Calculations with PBEsol in the unnamed code are used to find the pressure at which the mean nearest-neighbour distance of Mg3Zn2CdO6 (P3m1) comes to 2.111 Å, allowing a deviation of 0.002 Å. It should be understood that results can be obtained solely at 0, 2.5, 5 and 7.5 GPa.

The initial run is made at 0 GPa. It gives 2.135 Å. At this stage the result is too high. It is known that pressure usually brings the atoms closer together, and the search therefore moves to 2.5 GPa, where the value is 2.125 Å. According to a straight line through the last two points, the target lies at about 6.0 GPa. Of the available settings, 5 GPa is nearest. It yields 2.115 Å. The last step went in the right direction but not far enough. The next run, at 7.5 GPa, gives 2.105 Å. The target of 2.111 Å lies between the results for the neighbouring settings 5 GPa and 7.5 GPa, but neither result is within the tolerance. The closer of the two is 5 GPa, with 2.115 Å. A straight line between the two results reaches the target at about 6.0 GPa.

The table below records each run in the sequence in which it was performed.

| pressure (GPa) | mean nearest-neighbour distance (Å) |
|---|---|
| 0 | 2.135 |
| 2.5 | 2.125 |
| 5 | 2.115 |
| 7.5 | 2.105 |